Suppose we want the band gap of GeSnO4 (Pmn2_1) to be 0.756 eV, within 0.030 eV. At which biaxial strain in the (010) plane does this happen? We find out through calculations with PBE, run in GPAW 26.7.0. Only -1, 0, +1 and +2 % are available as settings for the runs, and any answer must be chosen from among them.

A first run at +1 % gives us 0.559 eV.

So far the result is too low. With only one point we do not know which way the setting should move, so a second run at +2 % follows, giving 0.475 eV.

The last two runs define a straight line that crosses the target at around −1.3 %. At −1 %, the closest setting to that, the result is 0.824 eV.

From a linear estimate based on the latest two runs, the target should be reached at about −0.4 %. We choose 0 % as the nearest setting and obtain 0.676 eV.

Here the search ends without a match. The settings −1 % and 0 % sit next to each other, and the target 0.756 eV falls between their results, but both miss it by more than the tolerance allows. The nearest is −1 %, which gives 0.824 eV, and drawing a straight line between the two results suggests the target would be met at about −0.5 %.